Which of the crystals of three elements has the wanted effective hole mass

The task is to find, among 13 crystals of three elements, one with an effective hole mass of 6.813 mₑ, within 0.200 mₑ. Candidates are calculated one by one with AM05 in VASP 6.6.1. Before these calculations, the structures had been relaxed with PBE.

Earlier calculations give the band gap for each candidate. The values are listed below.

```
candidate  structure  band gap (eV)
Zn6SeS5         P3m1           1.48
Hf2Sn3O10       Cmmm           2.13
Ti3N2O3       Cmc2_1           1.73
Ba2MgCl6       P-3m1           3.71
Pb3SeS2         Imm2           0.46
Ba2MgF6        P-3m1           5.23
Rb2BrCl         P4mm           4.05
Ti5SiN8          I-4           1.09
AlB5P6            Cm           0.89
AlGa2As3          Cm           0.48
Si2GeS6         C222           1.26
Ba2MgBr6       P-3m1           2.69
Zr2Sn3O10       Cmmm           2.17
```

Among crystals of three elements, those with a larger band gap mostly have a larger effective hole mass. We use this trend to choose the next candidate.

The first candidate is Ti3N2O3. Its effective hole mass comes out at 1.769 mₑ. The value falls short. A larger band gap should help, so Ba2MgF6 (5.23 eV) is next. It gives 6.872 mₑ. This is within the tolerance. The search is complete.